Which of 10 point defects in crystals that contain gallium has a substitution energy of 1.5 eV, within 0.2 eV? We calculated the substitution energy with r2SCAN in VASP, one candidate at a time.

The change in volume per atom of each candidate, known from earlier calculations, is listed in the following table.

```
candidate,crystal structure,defect,change in volume (%)
AlGa2SbAs2,P3m1,"Si-doped, cell of 24 atoms",-0.337
GaIn3N4,P3m1,"O-doped, cell of 32 atoms",0.744
Ga6PN5,P3m1,"C-doped, cell of 36 atoms",-0.073
GaCuSn2O6,R3,"Hg-doped, cell of 40 atoms",2.353
AlGaAsP,R3m,"Sn-doped, cell of 28 atoms",1.827
Sc2GaInO6,R3,"Cd-doped, cell of 40 atoms",2.405
Ga4GeO8,C2/m,"Sn-doped, cell of 26 atoms",5.149
AlGaAg2Te4,I-4,"Zn-doped, cell of 32 atoms",-0.415
AlGa3SbAs3,Amm2,"Hg-doped, cell of 32 atoms",1.060
Ti2GaAs3,P-6m2,"P-doped, cell of 24 atoms",-5.725
```

For point defects in crystals that contain gallium, earlier results indicate that the substitution energy is mostly higher where the change in volume per atom is larger. The search made use of this relation.

The first candidate, Sn-doped Ga4GeO8, gives a substitution energy of 2.6 eV.

To lower the result, we selected a crystal with a smaller change in volume per atom: Cd-doped Sc2GaInO6, at 2.405 %. Its calculation yields 4.0 eV.

Contrary to the rule of thumb, the result for Cd-doped Sc2GaInO6 moved away from the target, indicating that the change in volume per atom is not the only factor. As the result exceeds the target, we turned to a crystal with a smaller change in volume per atom, namely Zn-doped AlGaAg2Te4 (-0.415 %), which yields 0.8 eV.

Linear estimation from the two most recent results points to a change in volume per atom of about 0.202 %. Among the remaining crystals, C-doped Ga6PN5, with -0.073 %, is closest and gave 1.8 eV.

With the value above the target, the search moved to Si-doped AlGa2SbAs2, a crystal with a smaller change in volume per atom (-0.337 %), which gives 1.7 eV.

With the tolerance met, this crystal is identified as the one sought.